Searching among crystals that contain oxygen for a given minimum direct gap

Which of 14 crystals that contain oxygen has a minimum direct gap of 8.425 eV, to within 0.090 eV? To answer this, the minimum direct gap is calculated for one candidate at a time, with HSE06@PBE in GPAW. The geometries were not relaxed with the method used here but beforehand with PBEsol.

For each candidate we already know the mean atomic mass, as listed below.

| candidate | mean atomic mass (u) |
|---|---|
| SrAgPO4 (Cmcm) | 41.49 |
| HfSnO4 (P4/mmm) | 60.20 |
| Zr2SiPbO8 (I-4m2) | 45.48 |
| MgSnBi2O6 (P4/mmm) | 65.70 |
| NaAuRe2O8 (I-4) | 60.03 |
| Li2TaNbO6 (P4/m) | 38.37 |
| SrZrAl2O6 (P4/mmm) | 32.88 |
| K3TaNb2O9 (P4mm) | 41.87 |
| GaBiO3 (R-3) | 65.34 |
| ZnCdRh4O8 (F-43m) | 51.24 |
| SiPbO4 (I-4) | 49.88 |
| LuYBi2O6 (P3m1) | 77.78 |
| BaAlBO3F2 (P-62c) | 32.64 |
| NbInTe2O2 (P2_1) | 82.49 |

For crystals that contain oxygen, previous results indicate that the minimum direct gap is mostly smaller where the mean atomic mass is higher. The search makes use of this when choosing the next crystal. The search begins with NaAuRe2O8, for which the calculation gives 2.657 eV. That is too low, so the next candidate is a crystal with a lower mean atomic mass: BaAlBO3F2, whose mean atomic mass is 32.64 u. It gives 8.438 eV. This crystal meets the requirement, and the search is complete.